At which thickness of a film with (11-20) faces does the minimum direct gap of Mg2PBr (R3m) reach 1.3 eV, within 0.1 eV? To answer this I ran calculations with PBE in VASP. The calculations can only be carried out at 4.2, 8.5, 12.7 and 16.9 Å, so the answer is limited to these settings.

The first run, at 16.9 Å, gave 0.8 eV.

8.5 Å was tried next, because the first run, made at the end of the range of settings, gave a value that was too low and left candidates on one side only. It gave 1.3 eV.

As this is within the tolerance, no further runs were needed. The search took two runs in total.